Ca2Sn3Pb3 (P-4m2): adjusting biaxial strain in the (001) plane to reach a set volume per atom

The volume per atom of Ca2Sn3Pb3 (P-4m2) should come to 28.449 Å³, within 0.030 Å³. The biaxial strain in the (001) plane that achieves this is sought with PBEsol in CP2K. The available settings are -1.5, -0.75, 0, +0.75 and +1.5 %, and nothing in between can be run.

Starting at 0 % yields 28.739 Å³. Current value: too high. It is known that stretching a crystal usually gives it more volume. Accordingly, -0.75 % comes next and gives 28.595 Å³. From the last two runs, a linear estimate gives roughly -1.51 %. -1.5 % is the nearest setting on offer, and it yields 28.460 Å³. Close enough to 28.449 Å³. The search stops after three runs.

Listed here in chronological order are all the runs just described.

```
strain (%)  volume per atom (Å³)
0                         28.739
-0.75                     28.595
-1.5                      28.460
```